We run GPAW with RPBE on ZrTiPtS6 (single layer) and change the biaxial strain in its plane until the minimum direct gap lands on 1.29 eV, within 0.01 eV. Before these calculations, we relax the crystal structures with a different method, r2SCAN. The runs are limited to 0, +0.75, +1.5 and +3 %, and nothing in between.

Running first at 0 %, we get 1.19 eV. Starting at an end of the range, we get a value that is too low. That leaves one direction to search in. +0.75 % comes next and gives 1.22 eV.

We take a linear estimate through the last two runs: about +2.50 %. The nearest available setting, +3 %, gives 1.29 eV. That falls inside the tolerance around the target, and we are done after three runs.